The question addressed is which of 17 crystals that contain potassium has a minimum direct gap of 5.3 eV, within 0.2 eV. The minimum direct gap is calculated one candidate at a time with r2SCAN in VASP. Prior to these calculations, all structures were relaxed with PBE.

The table below lists the known mean atomic mass of each candidate.

| candidate | mean atomic mass (u) |
|---|---|
| KBiO2 (R-3m) | 70 |
| K2TaNbO6 (P4/mmm) | 45 |
| CsKTeCl6 (F-43m) | 57 |
| KNaP2O6 (R3) | 22 |
| KZr2BiO6 (P4/mmm) | 53 |
| KZn4SbO3 (P-6m2) | 52 |
| KNbCu2Se4 (Ama2) | 72 |
| K2TaNbO6 (Pmm2) | 45 |
| K2Ca2SbAs (P4mm) | 59 |
| KIO4 (I4_1/a) | 38 |
| KLaHf2Se6 (P4/mmm) | 101 |
| KLiTe2 (P6_3/mmc) | 75 |
| K2PtF6 (P-3m1) | 43 |
| K2ZrZnO4 (F-43m) | 37 |
| KScZn2F8 (Cm) | 31 |
| K3NbO8 (I-42m) | 28 |
| KHfAsCl2 (P-6m2) | 73 |

Earlier results for crystals that contain potassium show that those with a higher mean atomic mass mostly have a smaller minimum direct gap. This trend is used to guide the choice of candidates.

A first calculation was made for KIO4, giving 3.0 eV. To bring the result up, a candidate with a lower mean atomic mass is needed. The next calculation is for KNaP2O6, with a mean atomic mass of 22 u, and gives 5.3 eV. This crystal is therefore taken to be the one sought, and the search is concluded after two runs.